Which of 14 crystals with the cubic perovskite structure has a maximum zone-centre phonon frequency without LO shift of 552.13 cm⁻¹, within 20.00 cm⁻¹? We calculate the maximum zone-centre phonon frequency without LO shift for one candidate at a time, with MACE-MPA-0 in MACE 0.3.16.

Here is the bulk modulus of each candidate, as known from earlier calculations.

| candidate | bulk modulus (GPa) |
|---|---|
| TiGeO3 | 157 |
| KNbO3 | 159 |
| YGaO3 | 189 |
| SrNbO3 | 172 |
| SrHfSe3 | 64 |
| SrTaO3 | 183 |
| AlRuO3 | 185 |
| YBO3 | 235 |
| TaPbO3 | 181 |
| SiPbO3 | 148 |
| YTiO3 | 214 |
| CsGaCl3 | 32 |
| BaTaO3 | 162 |
| YAlO3 | 191 |

For crystals with the cubic perovskite structure, earlier results link the two properties: when the bulk modulus is higher, the maximum zone-centre phonon frequency without LO shift is mostly higher. We choose candidates with this in mind.

We start with YAlO3. The result is 744.69 cm⁻¹. Above the target. Next comes SiPbO3, with a lower bulk modulus of 148 GPa. It gives 489.44 cm⁻¹. The last two results give a linear estimate: a bulk modulus of about 159 GPa. We take KNbO3, at 159 GPa, as the nearest remaining candidate. It gives 444.37 cm⁻¹. Here the guide does not hold. KNbO3 moves away from the target, so the bulk modulus is not the whole story. We go on. We need a higher value, so we move to a higher bulk modulus. YGaO3 has 189 GPa and gives 700.40 cm⁻¹. The linear estimate gives a bulk modulus of about 172 GPa. Of the crystals left, SrNbO3 lies nearest, at 172 GPa. We get 538.36 cm⁻¹. SrNbO3 gives 538.36 cm⁻¹, which meets the target of 552.13 cm⁻¹. We stop after five runs.